For NaSnP (P6_3mc), the biaxial strain in the (10-10) plane is to be found at which the band gap comes to 0.97 eV, with a tolerance of 0.01 eV. The runs are done with G0W0@PBE in VASP 6.6.1. The calculations were done on structures that had previously been relaxed with PBE. No settings other than 0, +1, +2 and +3 % are accessible for the runs.

The search is started at +1 %, where 0.94 eV results. The value is too low. Since the direction is not yet known, 0 % is tried next, and 0.97 eV is obtained. This result is accepted, as it falls within the tolerance of the target. The search required two runs.